### Dependence of the mean nearest-neighbour distance of WMo2 (Fmmm) on the biaxial strain in the (100) plane

This section determines the biaxial strain in the (100) plane that brings the mean nearest-neighbour distance of WMo2 (Fmmm) to 2.754 Å, to within 0.002 Å, using PBE as implemented in VASP 6.6.1. Calculations are available only at the settings -2, -1, 0, +1 and +2 %.

At -2 %, the first calculation yields 2.720 Å. At this stage the value was too low. It is known that stretching a crystal usually moves its atoms apart. The search therefore turned to 0 %, and the result was 2.743 Å. A linear estimate from the last two results places the target near +1.0 %. The closest setting that can be used is +1 %, and it yields 2.755 Å. The result falls within the tolerance, which ends the search after three runs.